Search among crystals that contain oxygen for a specified band gap

The aim is to identify which of 9 crystals that contain oxygen has a band gap of 4.87 eV, within 0.20 eV. The band gap is calculated for one candidate at a time with PBEsol in CP2K 2026.2.

Values of mean nearest-neighbour distance from earlier calculations are given for all candidates in the following table.

<table>
<tr><th>candidate</th><th>mean nearest-neighbour distance (Å)</th></tr>
<tr><td>HfSiO4 (R-3m)</td><td>1.967</td></tr>
<tr><td>TiRuO4 (Cmmm)</td><td>1.957</td></tr>
<tr><td>Mg2HfTiO6 (R3)</td><td>1.967</td></tr>
<tr><td>LuAgSO (I-4m2)</td><td>2.423</td></tr>
<tr><td>ZrSiO4 (F222)</td><td>1.736</td></tr>
<tr><td>HfNbNO3 (P2_1)</td><td>2.009</td></tr>
<tr><td>VAgO3 (Fd-3m)</td><td>1.991</td></tr>
<tr><td>CaGeO3 (cubic perovskite)</td><td>2.047</td></tr>
<tr><td>SiO2 (Ima2)</td><td>1.627</td></tr>
</table>

Earlier results for crystals that contain oxygen show that those with a larger mean nearest-neighbour distance mostly have a smaller band gap. This is used to guide the choice of candidates. Starting with TiRuO4, a value of 0.00 eV was obtained. To bring the value up, the next pick had a smaller mean nearest-neighbour distance. It was SiO2, whose mean nearest-neighbour distance was 1.627 Å, and the result was 6.94 eV. A straight line through the last two results put the target at a mean nearest-neighbour distance of about 1.725 Å. Of the remaining candidates, ZrSiO4 came nearest (1.736 Å) and gave 4.88 eV. The value falls within the tolerance, so the search was stopped at this crystal.